Matching a wanted product of resistivity and mean free path across crystals that contain cadmium

The task: find one of 12 crystals that contain cadmium whose product of resistivity and mean free path is 6.084 ×10⁻¹⁶ Ω m², within 0.300 ×10⁻¹⁶ Ω m². We calculate candidates one by one with PBEsol in the unnamed code. The table below shows the Fermi velocity for each candidate, taken from earlier calculations.

<table>
<tr><th>candidate</th><th>structure</th><th>mean Fermi velocity (×10⁵ m/s)</th></tr>
<tr><td>Mg2Cd</td><td>antifluorite</td><td>9.425</td></tr>
<tr><td>LiCd</td><td>Fd-3m</td><td>10.374</td></tr>
<tr><td>ZrAlCd2</td><td>Heusler</td><td>3.886</td></tr>
<tr><td>CdSi2</td><td>CdI2 type</td><td>10.630</td></tr>
<tr><td>SrCdGe</td><td>P-6m2</td><td>4.182</td></tr>
<tr><td>BaCd</td><td>CsCl type</td><td>6.327</td></tr>
<tr><td>InCd2N</td><td>R-3m</td><td>5.174</td></tr>
<tr><td>In2Cd</td><td>antifluorite</td><td>13.149</td></tr>
<tr><td>CdPt</td><td>P4/mmm</td><td>10.193</td></tr>
<tr><td>TiCd</td><td>P4/nmm</td><td>3.581</td></tr>
<tr><td>ZnCd</td><td>Fd-3m</td><td>15.311</td></tr>
<tr><td>Ti2Cd</td><td>I4/mmm</td><td>2.872</td></tr>
</table>

Among crystals that contain cadmium, a higher Fermi velocity mostly goes with a smaller product of resistivity and mean free path, as earlier results show. This guides our next pick. Mg2Cd goes first. It gives 9.977 ×10⁻¹⁶ Ω m². Too high. In2Cd has a higher Fermi velocity, 13.149 ×10⁵ m/s. Its result is 10.027 ×10⁻¹⁶ Ω m². In2Cd breaks the rule of thumb. Its result moves away from the target. The Fermi velocity alone does not decide. We continue. We need a lower value, so we move to a higher Fermi velocity. ZnCd has 15.311 ×10⁵ m/s and gives 6.278 ×10⁻¹⁶ Ω m². This crystal fits the target of 6.084 ×10⁻¹⁶ Ω m². We end the search here.